### On the biaxial strain in the (0001) plane at which TaAs (WC type) attains a set mean nearest-neighbour distance

Sought: the biaxial strain in the (0001) plane at which the mean nearest-neighbour distance of TaAs (WC type) reaches 2.6411 Å, within 0.0020 Å. This is answered by calculations with PBE in GPAW 26.7.0. No settings other than -3, -1.5, 0, +1.5 and +3 % are available for runs.

The search begins at 0 %, which gives 2.6326 Å.

The value so far is too low. Since stretching a crystal usually moves its atoms apart, +1.5 % was run next. It gave 2.6415 Å.

The target of 2.6411 Å is met within the tolerance. The search is complete after two runs.